Searching among crystals of space group Pna2_1 that contain nitrogen for a given lattice parameter b

The task was to find which of 9 crystals of space group Pna2_1 that contain nitrogen had a lattice parameter b of 5.752 Å, within 0.020 Å. The lattice parameter b was calculated with r2SCAN in VASP for one candidate at a time. The following table lists the candidates with their mean atomic mass, which did not need to be calculated.

| candidate | mean atomic mass (u) |
|---|---|
| ZnSnN2 | 53.0 |
| ZnGeN2 | 41.5 |
| BeSiN2 | 16.3 |
| InAlN2 | 42.5 |
| GaInN2 | 53.1 |
| ZnSiN2 | 30.4 |
| MgSiN2 | 20.1 |
| ScInN2 | 46.9 |
| ScAlN2 | 25.0 |

Among crystals of space group Pna2_1 that contain nitrogen, a higher mean atomic mass had mostly come with a larger lattice parameter b in earlier results, so this trend was followed when picking candidates.

The first calculation was for ZnSnN2, and the result was 6.738 Å. Since the result was above the target, I moved to a lower mean atomic mass and took BeSiN2 (16.3 u). This gave 5.746 Å. The result was within the tolerance, so this crystal was the one looked for.